The aim is to find the biaxial strain in the (0001) plane at which RbMgF3 (P6_3/mmc) has a band gap of 9.76 eV, to within 0.02 eV. Runs are made with PBE0@PBE in GPAW. These values rest on structures relaxed earlier with PBEsol. Only the following settings can be run: -1.2, 0, +1.2 and +2.4 %.

A first calculation at 0 % gives 10.06 eV. This is too high, and one run does not show which way to go, so a second run is made at -1.2 %. It gives 10.18 eV. From the last two results, a straight line meets the target at roughly +3.0 %. The run at +2.4 %, the closest available, gives 9.77 eV. This is within the tolerance, so the search stops here.

The runs made so far are gathered in the following table, in order.

```
strain (%)	band gap (eV)
0	10.06
-1.2	10.18
2.4	9.77
```